This search determines which of 9 crystals that contain germanium reaches a mean nearest-neighbour distance of 1.9491 Å within 0.0300 Å. The mean nearest-neighbour distance is obtained with PBEsol in VASP, for one candidate per run.

For guidance, the previously known mean atomic mass of each candidate is listed.

| candidate | mean atomic mass (u) |
|---|---|
| TiGe2SnO8 (Cmm2) | 37 |
| CaMgHfGe2 (Cmmm) | 78 |
| Si7Ge9 (Cm) | 53 |
| ZnCu2GeTe4 (Aem2) | 97 |
| Co8SiGe3 (Pmm2) | 60 |
| SiGeO4 (I-4m2) | 27 |
| Hf2GeC (Imm2) | 110 |
| Ni6Si2Ge (P-62m) | 53 |
| MgZn2GeO4 (Cm) | 36 |

In earlier results for crystals that contain germanium, crystals with a higher mean atomic mass mostly also had a larger mean nearest-neighbour distance, and this is used to direct the search. For Ni6Si2Ge, the first crystal calculated, the mean nearest-neighbour distance comes out as 2.3312 Å. Since the value exceeds the target, the search moves to a lower mean atomic mass. SiGeO4, at 27 u, gives 1.7965 Å. The two most recent results, on a straight line, reach the target at a mean atomic mass of approximately 34 u. Calculated next: MgZn2GeO4 (36 u), with 1.9394 Å. This crystal meets the criterion, which concludes the search.